# Tuning the mean nearest-neighbour distance of AlInBiP (R3m) through the biaxial strain in the (0001) plane

To find the biaxial strain in the (0001) plane at which AlInBiP (R3m) attains a mean nearest-neighbour distance of 2.4817 Å, within 0.0020 Å, we performed a series of PBEsol calculations with VASP 6.6.1. Since runs are possible only at -4.5, -3, -1.5 and 0 %, the answer is restricted to these values.

An initial calculation at 0 % yields 2.5059 Å.

It is known that stretching a crystal usually moves its atoms apart. As the current result was too high, this pointed to -3 % as the next setting, and the run there gave 2.4818 Å. This is close enough to the target of 2.4817 Å to fall within the tolerance, which ended the search.